# Finding the pressure that gives Si4Sn3C (Pm) the density I want

To find the pressure at which Si4Sn3C (Pm) has a density of 4.599 g/cm³ (within 0.005 g/cm³), I ran a series of r2SCAN calculations with VASP 6.6.1. Keep in mind that the available settings are limited to 0, 0.5, 1 and 2 GPa.

The first run, at 0 GPa, gives 4.541 g/cm³. At this point the result is too low. We know that pressure raises the density, so the search moves to 0.5 GPa, and that run gives 4.570 g/cm³. Drawing a straight line through the two most recent points puts the target near 1.00 GPa, so the next run is at 1 GPa, the closest setting available, and it yields 4.596 g/cm³. That meets the target within the tolerance, so we can stop here.